Our goal here: an in-plane stress of 2.00 GPa for SiSn3C4 (P-43m), within 0.40 GPa, by choosing the right biaxial strain in the (001) plane. All runs are done with LDA in the unnamed plane-wave code. Calculations are limited to this set: -1.6, -0.8, +0.8 and +1.6 %.

Our starting point is -0.8 %, with a result of -2.21 GPa. It helps to remember that more stretching needs more tensile stress. Our value is too low, so +1.6 % is the next setting on the right side, and it gives 4.04 GPa. Fitting a straight line to the last two points gives about +0.82 %. The closest setting we can use is +0.8 %, with a result of 2.08 GPa. That falls within the tolerance, so the search is finished.